The question is at which strain along [010] under uniaxial stress the volume per atom of HfTi2CrN4 (Cmmm) reaches 9.497 Å³, to within 0.006 Å³. Calculations with VASP 6.6.1 at the PBEsol level are used to answer it. Calculations are, however, available only at -1, -0.5, 0, +0.5 and +1 %, so the answer must be drawn from these settings alone.

A first calculation at +0.5 % produces 9.592 Å³. -0.5 % is the setting taken next. The reasoning is straightforward: the value is at present too high, and stretching a crystal usually gives it more volume. At -0.5 % the calculation gives 9.528 Å³.

Drawing a straight line through the two most recent results, one expects the target at roughly -0.98 %. At -1 %, the nearest available setting, the value is 9.497 Å³. As this is within the tolerance of the target, the search is complete, having required three runs in all.